We look for the pressure at which TiSe2 (CdI2 type) has a Fermi velocity of 3.729 ×10⁵ m/s, within 0.040 ×10⁵ m/s. All runs use optB88-vdW in CP2K. The available settings are limited to 0, 1.5, 3 and 6 GPa.

Starting at 0 GPa gives 3.284 ×10⁵ m/s. Since the first run, at an extreme setting, came out too low, settings on only one side are left. Next: 3 GPa, giving 3.707 ×10⁵ m/s. That lies within tolerance of the target of 3.729 ×10⁵ m/s. The search ends after two runs.